For GeSnO4 (Pnc2), the strain normal to the plane is to be brought to 1.470 %, within 0.300 %, by varying the biaxial strain in the (001) plane. Calculations with rigid-ion Morse in LAMMPS 22 Jul 2025 supply the values. No setting other than -3, -1.5, +1.5 and +3 % is available for a run.

A first calculation at +3 % yields −2.298 %. The current result is too low, and a crystal that is stretched in a plane usually gets thinner across it. This points to +1.5 % as the next setting. The run there gives −1.202 %. A straight line through the last two runs reaches the target at about −2.2 %. The nearest available setting is −1.5 %, which gives 1.360 %. The target was 1.470 %. This result is within the tolerance, so no further run is needed.